We look for a maximum gap near the Fermi level of 0.582 eV, within 0.010 eV, among 12 antimony-doped crystals. One crystal is calculated at a time. The method is rVV10, and the program is the unnamed code. Earlier calculations give the distance to the site's neighbours for every candidate. They are listed here.

| candidate | crystal structure | defect | mean distance to neighbours (Å) |
|---|---|---|---|
| SnPbTeSe | R3m | Sb-doped, cell of 28 atoms | 3.093 |
| Ge4SnTe4S | R3m | Sb-doped, cell of 30 atoms | 2.804 |
| Ge2SnPbSe4 | Pm | Sb-doped, +2.25% biaxial strain in the (001) plane, cell of 32 atoms | 2.826 |
| SnPb3O4 | I4mm | Sb-doped, cell of 32 atoms | 2.118 |
| WMo3Te4Se4 | P3m1 | Sb-doped, cell of 36 atoms | 2.812 |
| WMoS4 | P-6m2 | Sb-doped, cell of 24 atoms | 2.814 |
| PtSnS4 | P-3m1 | Sb-doped, cell of 24 atoms | 2.645 |
| WTeSe | P6_3mc | Sb-doped, cell of 24 atoms | 2.764 |
| WMo3Te6Se2 | Imm2 | Sb-doped, cell of 24 atoms | 2.783 |
| WMo3Te8 | P-6m2 | Sb-doped, cell of 36 atoms | 2.777 |
| BiTeF | P6_3mc | Sb-doped, cell of 24 atoms | 3.014 |
| Ge2As2Te5 | P-3m1 | Sb-doped, cell of 36 atoms | 3.097 |

The choice of candidate relies on earlier results for antimony-doped crystals. In those results, the maximum gap near the Fermi level is mostly smaller where the distance to the site's neighbours is larger. For Sb-doped WMo3Te4Se4, the first candidate, the maximum gap near the Fermi level is 0.347 eV. The value is too low. The next crystal, Sb-doped PtSnS4, has a smaller distance to the site's neighbours of 2.645 Å. The result is 0.583 eV. This crystal is the one that was searched for.